# Data on La2AsN (P4/mmm): strain along [110] under uniaxial stress and the resulting volume per atom

This section records a search for the strain along [110] under uniaxial stress that brings the volume per atom of La2AsN (P4/mmm) to 24.452 Å³, with a tolerance of 0.020 Å³. All runs use SevenNet-0 in SevenNet. Calculations are available only at the following settings: -1.2, 0, +1.2 and +2.4 %.

The search begins at -1.2 %, which gives 24.302 Å³. It is known that stretching a crystal usually gives it more volume. With the current value too low, the next run therefore uses +1.2 % and returns 24.621 Å³. A straight line through the last two runs reaches the target at about -0.1 %. The nearest available setting is 0 %, which gives 24.458 Å³. As this falls within the tolerance, the search is complete.